We vary the biaxial strain in the (100) plane for HfNb2VN4 (P2/m). The goal is a density of 9.439 g/cm³, within 0.010 g/cm³. The calculations use PBE in CP2K. The calculations can be done only at -1.6, -0.8, 0, +0.8 and +1.6 %.

The first setting tried is +1.6 %. It yields 9.150 g/cm³. Our value is too low. It is known that stretching a crystal usually lowers its density. This points to +0.8 % as the next setting. With +0.8 %, the value is 9.223 g/cm³. A straight line through the last two runs reaches the target at about -1.57 %. The nearest available setting is -1.6 %. It gives 9.436 g/cm³. The value lies within the tolerance. We stop after three runs.